# Screening crystals of space group P-6m2 that contain ruthenium for a crystal with a given shear modulus

Among 10 crystals of space group P-6m2 that contain ruthenium, we look for a shear modulus of 135.1 GPa, within 3.0 GPa, by computing one candidate at a time with PBEsol in VASP 6.6.1. The table below gives the formation energy of every candidate from earlier calculations.

```
candidate  formation energy (eV/atom)
NiRu3                          0.0688
Pt3Ru3W2                      -0.1940
Ir3Ru3W2                      -0.2832
NiRu5                          0.0491
CuRu3                          0.1180
PtRu5                          0.0080
CuRu5                          0.0909
Pt3Ru5                         0.0101
RhRu3                         -0.0103
NiPtRu2                        0.1584
```

The choice of candidates follows a trend seen in earlier results for crystals of space group P-6m2 that contain ruthenium. In these, a higher formation energy usually comes with a lower shear modulus.

1. Our first calculation, for NiPtRu2, gives 107.5 GPa.
2. To bring the value up, we move to NiRu5, which has a lower formation energy (0.0491 eV/atom). Its result is 175.0 GPa.
3. A linear estimate from the last two results places the target near a formation energy of 0.1137 eV/atom. The nearest remaining candidate, CuRu3 with 0.1180 eV/atom, yields 134.0 GPa.

This crystal is therefore the one we look for, and the search ends.